The goal is a density of 4.04 g/cm³ for AlInS3 (R3c), within 0.01 g/cm³, by adjusting the biaxial strain in the (0001) plane. The runs below were done with SevenNet-0 in SevenNet. The set of settings is fixed at -2, -1, 0, +1 and +2 %, and runs outside that set are not possible.

The first calculation is at 0 % and yields 3.99 g/cm³.

Here it helps to recall that stretching a crystal usually lowers its density. The value is currently too low, so the next run uses -2 % and gives 4.08 g/cm³.

From a straight line through the two most recent results, the target should be at about -1.1 %. The run at -1 %, as close as possible to that, gives 4.03 g/cm³.

That is within tolerance of the target, so the search stops here.